**Searching crystals of space group P3m1 that contain tellurium for a given formation energy**

The goal is to find, among 11 crystals of space group P3m1 that contain tellurium, a crystal whose formation energy is -0.37 eV/atom to within 0.02 eV/atom. The formation energy was computed with rev-vdW-DF2 in VASP, candidate by candidate.

These are the mean nearest-neighbour distance values from earlier calculations, one per candidate:

| candidate | mean nearest-neighbour distance (Å) |
|---|---|
| GaInTe2 | 2.7088 |
| TiSnTe2Se2 | 2.7718 |
| AlAgSb2Te5 | 2.9450 |
| ZrPd4Te5Se5 | 2.6658 |
| AlSb2PTe5 | 2.9393 |
| TiWTe2Se2 | 2.6237 |
| Sb2TeSe | 2.9565 |
| GeBi2Sb2Te7 | 3.0550 |
| PtWTe2S2 | 2.5788 |
| TiWTeSe3 | 2.5924 |
| ZrSnTe4 | 2.9383 |

What helps here is that, in earlier results for crystals of space group P3m1 that contain tellurium, a larger mean nearest-neighbour distance has mostly come with a higher formation energy. So the mean nearest-neighbour distance can guide which one to check. First up: GaInTe2, with a formation energy of -0.29 eV/atom. Since the result is above the target, I picked a crystal with a smaller mean nearest-neighbour distance, TiWTe2Se2 with 2.6237 Å, and got -0.54 eV/atom. Going by a straight line through the last two results, the target sits at roughly 2.6816 Å in mean nearest-neighbour distance. Next is ZrPd4Te5Se5 (2.6658 Å), the closest match left, at -0.41 eV/atom. After three runs, I have to report that the search came up empty. The results and the search rule both point to a mean nearest-neighbour distance somewhere between 2.6658 Å and 2.7088 Å, and there's no untried candidate in that interval. ZrPd4Te5Se5's value of -0.41 eV/atom was the nearest we got.